**Screening crystals that contain oxygen by shear modulus**

The goal here is to find, among 11 crystals that contain oxygen, one with a shear modulus of 19.8 GPa, within 3.0 GPa. Candidates were calculated one after another with SevenNet-l3i5 in SevenNet.

The table lists the formation energy of the candidates, as obtained in earlier calculations.

```
candidate           structure  formation energy (eV/atom)
HgBiO2               P6_3/mmc                      -0.633
Ca2Ir2S5O                Amm2                      -0.890
Mg2Pt3O8                 R-3m                      -1.162
LaYTa2O8                   P2                      -3.246
Al3BiO6                    Cm                      -2.371
AlIrO4                 I4_1md                      -1.646
ScInO3       cubic perovskite                      -1.805
Y4ZrHf3O14               R-3m                      -3.521
MgScZnAl3O8               R3m                      -2.843
Ti2SO3                   Amm2                      -2.462
Gd2TiAlO6              P4/mmm                      -3.105
```

For crystals that contain oxygen, previous calculations suggest a simple rule: where the formation energy is higher, the shear modulus is mostly lower. The next candidate is picked accordingly.

The search begins with Al3BiO6, which gives 31.6 GPa.

The result lies above the target. We therefore moved to a higher formation energy and tried ScInO3 (-1.805 eV/atom), which gives 30.6 GPa.

That is too high, so a crystal with a higher formation energy comes next: Mg2Pt3O8, with a formation energy of -1.162 eV/atom. It gives 31.3 GPa.

With Mg2Pt3O8 the value went the wrong way, contrary to the rule of thumb. Clearly the formation energy does not decide everything, and the search goes on. Since the value is too high, the next candidate should have a higher formation energy. That is Ca2Ir2S5O, at -0.890 eV/atom, and it yields 17.1 GPa.

The search is finished: this is the crystal that was sought, found after four runs.